At which biaxial strain in the (0001) plane does the mean nearest-neighbour distance of SrSb2O6 (P-31m) reach 2.0655 Å, within 0.0010 Å? Calculations with PET-OMat-S in UPET are used to answer this. Calculations are available at -3.6, -2.4, -1.2 and 0 % and at no other settings.

We begin at 0 %, where the calculation yields 2.0838 Å. It is known that stretching a crystal usually moves its atoms apart. Given a value that is too high, the search turns to −2.4 %, where the result is 2.0654 Å. Since this falls within the tolerance, the search is complete. By interpolation between the runs, a value of exactly 2.0655 Å lies at about −2.39 %.